Target for SnSe2 (CdI2 type): an ionisation energy of 6.298 eV, within 0.006 eV. I vary the number of layers and calculate each setting with r2SCAN+rVV10 in VASP. Before these calculations I had relaxed all crystal structures with PBE+D3(BJ). My calculations are restricted to 1, 2, 3 and 4 layers, so the answer has to come from those runs.

I start at 4 layers, which gives 6.181 eV. Result of the first run too low, and that run used the extreme setting at its end of the range. So I can only move one way. 2 layers gives 6.268 eV.

Still short of the target in the same direction, so next is 1 layer. Result: 6.296 eV. Close enough to 6.298 eV. I stop the search after three runs.